The question is which of 13 crystals of three elements has a Drude plasma energy of 7.241 eV, within 0.100 eV. I calculated the Drude plasma energy one candidate at a time with PBEsol in VASP.

For each candidate, the Fermi velocity is known from earlier calculations and is shown below.

```
candidate  structure  mean Fermi velocity (×10⁵ m/s)
InNi2Cu       I4/mmm                           6.623
TaRhW2        P4/mmm                           4.094
LiAl2Rh      Heusler                           8.196
TiTaAl2       I4/mmm                           4.285
CrFe2Si      Heusler                           1.058
Ti2AlN          R-3m                           3.269
AlNiAg          I4mm                           7.308
NbCoRu2       P4/mmm                           4.054
GaCuAg          P3m1                           9.842
TiAgPt2       P4/mmm                           2.191
AgAu2Sn        P-6m2                           7.571
LaHfN2          R-3m                           7.211
HfNbGe2       P4/mmm                           4.049
```

Earlier results for crystals of three elements suggest that the Drude plasma energy is mostly higher when the Fermi velocity is higher. That guided my choice. The first candidate is AlNiAg, and its Drude plasma energy comes out as 6.668 eV. The value is too low, so LiAl2Rh is tried next for its higher Fermi velocity of 8.196 ×10⁵ m/s. It gives 7.193 eV. This crystal is the one I was searching for.